The question was at which strain along [110] under uniaxial stress Ca3SbN (Pm-3m) would have a uniaxial stress of 1.752 GPa, to within 0.200 GPa. Calculations with PW91 in Quantum ESPRESSO 7.5 were used to answer it. For this question, the available settings were -2, -1, +1 and +2 %, and each run used one of these values.

At +1 %, the first calculation gave 1.135 GPa. At this point the value was too low. From physics, more stretching needs more tensile stress. Following this, +2 % was run next and gave 2.215 GPa. The results for +1 % and +2 %, two neighbouring settings, bracketed 1.752 GPa, but neither was close enough. The search therefore ended without a match. +2 % was the closest, giving 2.215 GPa, and a straight line between the two points crossed the target near +1.6 %.